At which strain along [100] under uniaxial stress does the Fermi velocity of WMo3 (P2/m) reach 6.8 ×10⁵ m/s, within 0.1 ×10⁵ m/s? You answer this with PBEsol calculations in Quantum ESPRESSO 7.5. For this task, you pick your runs from 0, +1.5, +3 and +4.5 % and from nothing else.

The first run, at 0 %, gives 7.2 ×10⁵ m/s. The first value is too high, and the setting behind it already lies at the edge of the range. The remaining candidates all lie on one side, and +3 % comes next. It yields 7.0 ×10⁵ m/s. Still short of the target, you push on to +4.5 %. The result is 6.7 ×10⁵ m/s. This lies within the tolerance, so the search stops.